### Search for a target maximum zone-centre phonon frequency without LO shift among crystals of space group P2/m

This section searches 13 crystals of space group P2/m for a crystal with a maximum zone-centre phonon frequency without LO shift of 177.58 cm⁻¹, allowing a deviation of 20.00 cm⁻¹. Calculations with PET-OMat-S in UPET 0.3.1 are carried out for one candidate after another. For each candidate, the volume per atom has already been calculated. These values are given in the table that follows.

```
candidate     volume per atom (Å³)
CaScBiTe2Se2                  30.7
Ta3WN4                        10.7
MgZnPb6Te8                    32.8
Ge3SeS2                       21.0
SrEuMg4Sb4                    30.3
ZrPdTe2S2                     24.2
AlNiCu2                       12.0
AgW3                          16.4
CoRh                          12.6
BaCaMg4Sb4                    31.1
NbMo3O8                       12.3
HfTi2CrN4                     10.0
Pb6TeSe2S3                    29.5
```

Among crystals of space group P2/m, a larger volume per atom has mostly gone with a lower maximum zone-centre phonon frequency without LO shift in earlier results, and the search makes use of this.

1. Starting with AgW3, the search obtains a maximum zone-centre phonon frequency without LO shift of 200.95 cm⁻¹.
2. The value exceeds the target. The next choice is Ge3SeS2, which has a larger volume per atom of 21.0 Å³, and the calculation gives 221.09 cm⁻¹.
3. With Ge3SeS2, the result moves away from the target rather than toward it. The volume per atom is evidently not all that counts, and further candidates are needed. Since the result is above the target, a crystal with a larger volume per atom is chosen next. This is ZrPdTe2S2, whose volume per atom is 24.2 Å³, and its result is 293.04 cm⁻¹.
4. The calculation for ZrPdTe2S2 does not follow the expected trend and takes the result further from the target. This indicates that more than the volume per atom is involved, and the search carries on. Because the last result is too high, the search moves to a crystal with a larger volume per atom, namely SrEuMg4Sb4 (30.3 Å³). The result is 252.40 cm⁻¹.
5. Since the result is above the target, a crystal with a larger volume per atom is chosen next. This is MgZnPb6Te8, whose volume per atom is 32.8 Å³, and its result is 177.28 cm⁻¹.

That result is within the tolerance, so this is the crystal that was sought.